### Selection of crystals that contain indium by band gap

The search looked for a band gap of 0.8 eV, within 0.1 eV, among 10 crystals that contain indium. Each candidate was calculated in turn in the unnamed code at the PBEsol0 level. Before these calculations, all structures had been relaxed with r2SCAN.

The mean atomic mass was already known for each candidate and is listed below.

| candidate | structure | mean atomic mass (u) |
|---|---|---|
| Ba3In2Te3O3 | Imm2 | 97.49 |
| In2Ge2O7 | Fd-3m | 44.26 |
| TaInO4 | Cmmm | 59.96 |
| Ba3In2Se3O3 | Imm2 | 84.23 |
| InAsO4 | Cmmm | 42.29 |
| VInO4 | Cmmm | 38.29 |
| GaInP2 | Pmn2_1 | 61.62 |
| Al2Ga3In2BP8 | Pm | 46.96 |
| NbInO4 | Cmmm | 45.29 |
| Ba3In2S3O3 | Imm2 | 71.44 |

For crystals that contain indium, earlier results indicated that the band gap was mostly smaller where the mean atomic mass was higher. This rule guided the search.

The calculation for Ba3In2S3O3, the starting candidate, gave 2.3 eV. The value lay above the target, so Ba3In2Te3O3, with a higher mean atomic mass (97.49 u), followed. It gave 0.8 eV. The crystal therefore met the requirement, and the search stopped here.